## Finding the biaxial strain in the (0001) plane that gives MgZnSe2 (P6_3mc) the maximum zone-centre phonon frequency without LO shift we want

The question was at which biaxial strain in the (0001) plane the maximum zone-centre phonon frequency without LO shift of MgZnSe2 (P6_3mc) reaches 309 cm⁻¹, within 1 cm⁻¹. I answered it with PBE calculations in VASP. Runs are possible at 0, +1.2, +2.4 and +3.6 % and at no setting in between.

At 0 %, the first result was 315 cm⁻¹. After the first result came back too high at an end of the range, the search could only go one way. +2.4 % was next in line and returned 303 cm⁻¹.

A straight line through the last two runs reaches the target at about +1.2 %. The nearest setting available is +1.2 %, which gave 309 cm⁻¹. With that, the target of 309 cm⁻¹ is met within the tolerance, and the search is done.